Our task is to find the biaxial strain in the (100) plane that brings the volume per atom of Al2Cu2SbPCl2 (C2) to 26.14 Å³, within 0.03 Å³. Each trial is a calculation with PET-OMat-S, run in UPET 0.3.1. Runs can only be made at -1.6, -0.8, 0, +0.8 and +1.6 %.

At +0.8 %, the starting point, the value comes out as 25.97 Å³.

Here the result is too low. Since stretching a crystal usually gives it more volume, we can tell where to look rather than guess. The next run uses +1.6 %, and it yields 26.14 Å³. That is close enough to 26.14 Å³, and we can stop here.